The aim is to find which of 10 crystals that contain lead has a formation energy of -1.79 eV/atom, within 0.10 eV/atom. The formation energy is calculated for one candidate at a time with SevenNet-0 in SevenNet.

The volume per atom of each candidate is known from earlier calculations and is listed in the table below.

```
candidate   structure  volume per atom (Å³)
HfSi3PbO9       P-6c2                 14.11
SrZr2PbO6       I-42m                 14.51
SrPbO3         I4/mcm                 15.39
HfTiPb2O6      P4/mmm                 13.50
La2FeMoPb2      P-4m2                 25.77
Sr2MgPb2O7    P-42_1m                 18.02
ZrPbBi2O6        Pmm2                 18.10
HfPbO3           Pnma                 14.14
Sc4ZnPb         P-6m2                 22.61
HgPbSeS          Pmm2                 33.00
```

The choice was guided by earlier results for crystals that contain lead, among which those with a larger volume per atom mostly also have a higher formation energy. The first calculation, for ZrPbBi2O6, gives -1.67 eV/atom. Too high, so a crystal with a smaller volume per atom is tried: Sr2MgPb2O7, at 18.02 Å³, which gives -1.81 eV/atom. This crystal is therefore the one the search was looking for.